PBEsol calculations in GPAW, one candidate at a time, seek a formation energy of -1.602 eV/atom (within 0.050 eV/atom) among 10 crystals that contain zinc. Known mean atomic mass of the candidates:

| candidate | structure | mean atomic mass (u) |
|---|---|---|
| CaZn2SbN | Pmmm | 61.32 |
| MgZnHgTe3 | Imm2 | 112.18 |
| ZnRu2Si | P4/mmm | 73.90 |
| Zn3Te2Se | P-3m1 | 88.39 |
| Zn4HgSe2S3 | Cm | 71.62 |
| SrZnSi2O6 | C2/c | 30.52 |
| ZnCd5Bi2P2 | Cmmm | 110.73 |
| Zn3In2GeO8 | Cm | 44.74 |
| Zn2Hg3Pb3Se8 | Cmm2 | 124.12 |
| ZnCd2HgS4 | P3m1 | 77.38 |

Among crystals that contain zinc, those with a higher mean atomic mass have mostly had a higher formation energy in earlier results, and the choice of candidates follows this. Starting with MgZnHgTe3 gives -0.445 eV/atom. Too high, hence a lower mean atomic mass. ZnRu2Si, at 73.90 u, gives -0.368 eV/atom. Contrary to the rule of thumb, the value for ZnRu2Si departs from the target. Other factors than mean atomic mass matter, and the search goes on. To bring the value down, SrZnSi2O6 with a lower mean atomic mass (30.52 u) is calculated next: -2.635 eV/atom. A straight line through the last two points calls for a mean atomic mass of about 50.29 u. Zn3In2GeO8, whose mean atomic mass is 44.74 u, comes nearest and gives -1.581 eV/atom. The result is within the tolerance, and this crystal is the one sought.